**Looking for a target minimum direct gap among crystals of four elements**

Take 15 crystals of four elements. We're looking for a minimum direct gap of 3.5 eV, to within 0.2 eV. We compute one candidate at a time, with GLLB-SC in GPAW. The geometries here were relaxed with PBE first. These calculations used them as they were. We don't have to calculate the mean atomic mass. It's already known for every candidate:

| candidate | structure | mean atomic mass (u) |
|---|---|---|
| GeSnSb4Se8 | P1 | 93.6 |
| Zr2HfGeO8 | P-4m2 | 46.8 |
| Mg2Zn2Te3Se | Pmm2 | 80.1 |
| ZnCdTeSe | P3m1 | 96.1 |
| Sr2HfTiO6 | Fm-3m | 49.8 |
| NaGaSi2O6 | C2/c | 24.5 |
| AlGa3In2N6 | Cm | 45.8 |
| ZnCd3SeS3 | P3m1 | 72.2 |
| TiSnPb2O6 | Pmm2 | 67.7 |
| CaLiAlF6 | P-31c | 20.9 |
| Ba2ZrSnO6 | P4/mmm | 58.1 |
| SrTi2PbO6 | I4mm | 48.7 |
| GaInCd2O5 | P6_3/mmc | 54.4 |
| SnPb2Te2Se | Imm2 | 144.5 |
| Zn2Cd2TeSe3 | Pmm2 | 90.0 |

Earlier results on crystals of four elements tell us something. Mean atomic masses and minimum direct gaps mostly move in opposite directions there. A higher mean atomic mass points to a smaller minimum direct gap. That guides the search. Start with GeSnSb4Se8. It comes out at 0.3 eV. The value is too low, so we move to a lower mean atomic mass. We take TiSnPb2O6 (67.7 u) and get 3.5 eV. That matches 3.5 eV. This is the one. It took two runs.